At which biaxial strain in the (0001) plane does the maximum zone-centre phonon frequency without LO shift of MoSnS4 (P-6m2) come to 416 cm⁻¹, within 1 cm⁻¹? We answer this with calculations using PET-MAD-S 1.6+D3(BJ) in UPET 0.3.1. Runs are possible only at -0.75, 0, +0.75 and +1.5 %, and the search therefore stays within this set.

We start at 0 % and obtain 412 cm⁻¹. This is too low, and one run does not show which way to go, so we make a second run at −0.75 %. It gives 415 cm⁻¹. With this result inside the tolerance around the target of 416 cm⁻¹, the search concludes after two runs.